### Picking a crystal with a set formation energy from crystals that contain gallium

Calculations with PET-OMAD-S, run in UPET 0.3.1, are made one candidate at a time to find which of 13 crystals that contain gallium reaches a formation energy of −0.6367 eV/atom, within 0.0300 eV/atom. Already available for all candidates is the mean atomic mass, shown in the table.

```
candidate           mean atomic mass (u)
Ga7Sb3As4 (R3)                     82.36
Ga4Sn3Pb (I-42m)                  105.28
AlGaPN (Pmc2_1)                    35.42
LaZnGaPt (R3m)                    117.27
ScAl2Ga3N6 (P-4m2)                 32.68
AlGa2BP4 (Pm)                      37.64
Ga3Bi2Sb (P3m1)                   124.81
Ga2In5As6P (R3m)                   85.29
Ga2In2SbP3 (Cmm2)                  72.97
Al2Ga6AsP7 (P3m1)                  47.75
Al2GaIn2N5 (R3m)                   42.34
AlGa2P3 (Cc)                       43.23
Ga2In2SbAs3 (Amm2)                 89.45
```

Earlier results indicate that, for crystals that contain gallium, the formation energy is mostly higher where the mean atomic mass is higher. The choice of candidates follows this pattern.

The search begins with Ga3Bi2Sb. Its formation energy is 0.0023 eV/atom.

The result lies above the target. The next candidate therefore has a lower mean atomic mass: Al2Ga6AsP7, at 47.75 u, which gives −0.4172 eV/atom.

This is too high, so a crystal with a lower mean atomic mass is tried next: ScAl2Ga3N6, whose mean atomic mass is 32.68 u. It gives −1.0527 eV/atom.

A linear estimate from the last two results places the target near a mean atomic mass of 42.54 u. The closest remaining candidate is Al2GaIn2N5 (42.34 u), which yields −0.6244 eV/atom.

This is the crystal that was sought, and no further candidates need to be checked.